Goal: a band gap of 4.18 eV, with a tolerance of 0.10 eV. Candidates: 9 crystals of space group I4/mmm. Method: r2SCAN+D3(BJ) in the unnamed code, one crystal per run.

For each candidate, earlier calculations have already given the mean nearest-neighbour distance:

```
candidate  mean nearest-neighbour distance (Å)
Au5HCl4                                  2.188
Hf4N3                                    2.220
YSc2AlN4                                 2.136
YSc2InN4                                 2.302
YSc2GaN4                                 2.170
Ba2SiO4                                  2.065
SnF4                                     1.946
PbF4                                     2.039
AuPt3                                    2.798
```

Among crystals of space group I4/mmm, those with a larger mean nearest-neighbour distance mostly have a smaller band gap, according to earlier results. The choice follows that.

To begin, YSc2AlN4 was calculated. It gives 0.75 eV. Below target, so SnF4 is chosen for its smaller mean nearest-neighbour distance of 1.946 Å. It yields 4.22 eV. The search ends with SnF4, at 4.22 eV, after two runs.